This section concerns the biaxial strain in the (11-20) plane needed for the band gap of SiC (wurtzite) to reach 1.961 eV, within a tolerance of 0.008 eV. I ran PBEsol calculations in the unnamed code at successive settings. Calculations can be carried out only at the following settings: 0, +0.8, +1.6 and +2.4 %.

I began at 0 % and obtained 2.124 eV. Starting from an extreme setting gave a value that was too high. With every remaining setting on one side, +1.6 % was tried next, and the result was 2.010 eV.

A straight line through the last two runs reaches the target at about +2.29 %. The nearest available setting is +2.4 %, which gave 1.961 eV. With this value inside the tolerance, I stopped the search after three runs in total.

Below, each of the runs described above appears in the order in which I performed it.

```
strain (%)  band gap (eV)
0                   2.124
1.6                 2.010
2.4                 1.961
```